For Al2AsP (R3m), the aim is a minimum direct gap of 2.18 eV, within 0.02 eV, by adjusting the shear strain between [0001] and [1-100]. Each run is calculated with PBE in FLEUR. The crystal structures had been relaxed beforehand with PBEsol. Calculations are available only at 0, +1.2, +2.4 and +3.6 %.

A first calculation at +2.4 % gives 2.12 eV. With the value too low and only one run so far, a second run at +1.2 % is needed. It yields 2.21 eV. The search ends without a match. The settings +1.2 % and +2.4 % are neighbours whose results bracket the target of 2.18 eV, though both miss the tolerance. The closest result is that of +1.2 %, at 2.21 eV, and a linear estimate puts the target at about +1.6 %.